The aim is to find the biaxial strain in the (0001) plane at which the maximum zone-centre phonon frequency without LO shift of Cd2SeS (P3m1) reaches 285.21 cm⁻¹, within 1.00 cm⁻¹. Calculations with PBEsol in GPAW answer this. Runs were possible only at the settings -4.5, -3, -1.5 and 0 %.

The first run, at 0 %, gives 264.20 cm⁻¹. Since the first setting lies at one end of the range, a result that is too low leaves only one side open. The search moves to -1.5 %. This run gives 270.27 cm⁻¹. A linear estimate from the last two points puts the target near -5.2 %. We run at -4.5 %, the closest setting available. The result is 284.96 cm⁻¹. The tolerance is met, and the search stops after three runs.

Each run mentioned so far appears in the table below. Rows follow the order in which the runs were made.

| strain (%) | max. phonon at Γ, no LO shift (cm⁻¹) |
|---|---|
| 0 | 264.20 |
| -1.5 | 270.27 |
| -4.5 | 284.96 |